The aim was to find the biaxial strain in the (0001) plane at which the density of ZrHfTi2W8 (P3m1) reached 14.293 g/cm³, within 0.040 g/cm³. This was answered with PBE calculations in the unnamed plane-wave code. Only the settings -2.4, -1.2, 0, +1.2 and +2.4 % were available for the runs.

The run at -2.4 % came first and gave 14.482 g/cm³. The result up to this point was too high, and stretching a crystal usually lowers its density. The search therefore went on with 0 %, which gave 14.109 g/cm³. From the last two runs, a linear estimate pointed to about -1.2 %. At -1.2 %, the nearest setting available, the result was 14.295 g/cm³. With this the target was reached within the tolerance. The search took three runs in total.

A record of all runs, in the order in which they were performed, is given below.

```
strain (%)  density (g/cm³)
-2.4                 14.482
0                    14.109
-1.2                 14.295
```